The task is to determine the share of As replaced by Sb at which the lattice parameter a of SnAs (rock salt) reaches 5.781 Å, within 0.003 Å. This is addressed by calculations with r2SCAN in VASP. Calculations are available only at the following settings: 0, 3.7, 6.25 and 12.5 %.

At 0 %, the initial run gives 5.752 Å. The first run, at the extreme setting, fell short of the target. The search is thus confined to one side, and the next run, at 6.25 %, gives 5.780 Å. The result is close enough to the target, and the search stops after two runs.